## Searching among crystals of space group Cm for a crystal with a chosen volume per atom

Calculations at the PBEsol level in VASP are used here to find, one by one, which of 16 crystals of space group Cm has a volume per atom of 29.87 Å³, within 0.80 Å³.

The table gives the known mean atomic mass of every candidate.

| candidate | mean atomic mass (u) |
|---|---|
| ZrTaNb5N7 | 60 |
| Ca2Sn2Te3Se3 | 94 |
| MnCuSO | 42 |
| In2Ag2Sn | 113 |
| Ga2In4Sb3P3 | 88 |
| Zr4Si5Ge3 | 60 |
| YScAl4N6 | 27 |
| Mg2ZnHg2Te5 | 115 |
| Al3Ga3As2N4 | 41 |
| BiSbTe2Se2 | 124 |
| Cu3SbTeS3 | 67 |
| Nb2AsP | 73 |
| TaAgW3 | 168 |
| Ga5Sb2As3 | 82 |
| AlIn2Sb2P5 | 66 |
| Al3GaSb3As | 74 |

In earlier results for crystals of space group Cm, mean atomic mass and volume per atom mostly rise together: a higher mean atomic mass goes with a larger volume per atom. This guides the choice.

Starting with MnCuSO, the calculation gives 12.86 Å³.

The value lies below the target. A candidate with a higher mean atomic mass is needed. BiSbTe2Se2, at 124 u, gives 32.07 Å³.

Next, Mg2ZnHg2Te5 is chosen, since its mean atomic mass of 115 u lies nearest to the 115 u given by a straight line through the last two results. It gives 32.67 Å³.

Contrary to the rule of thumb, the value for Mg2ZnHg2Te5 lies further off, so mean atomic mass does not settle everything. The search goes on from here. Since the result is too high, Ca2Sn2Te3Se3 is chosen next for its lower mean atomic mass of 94 u, and it gives 29.60 Å³.

This crystal is the one that was looked for, and the search ends here.